We wanted to find the biaxial strain in the (110) plane at which AlNi (CsCl type) had a Fermi velocity of 7.15 ×10⁵ m/s, give or take 0.01 ×10⁵ m/s. For that we ran MS2 in VASP. Only the settings -3, -2, -1 and 0 % are admissible for the calculations.

The first run, at −1 %, gave 7.12 ×10⁵ m/s. The value was below the target, but a single point did not show the direction, so we tried −3 % next and got 7.24 ×10⁵ m/s. The target lay between the results at −3 % and −1 %, so the next run was at −2 %, between the two. It gave 7.17 ×10⁵ m/s. The target, 7.15 ×10⁵ m/s, fell between the results for −2 % and −1 %, two settings right next to each other. Neither result was close enough, so the search stopped there. The best we had was −2 %, at 7.17 ×10⁵ m/s. Interpolating linearly, we estimated that the target lay at about −1.6 %.